The band gap of BaCl2 (P-62m) was to be brought to 4.42 eV, within 0.01 eV, by choosing the strain along [0001] under uniaxial stress. Each run used PBE in GPAW. Runs were possible only at -3, -2, -1 and 0 %.

The first run, at 0 %, gave 4.59 eV. Since the opening run sat at the edge of the available settings and came out too high, only one direction was left to search. -2 % followed and returned 4.48 eV. A linear estimate from the last two runs put the target near -3.1 %. The run at -3 %, the closest setting available, gave 4.42 eV. That met the target of 4.42 eV within the tolerance, which closed the search.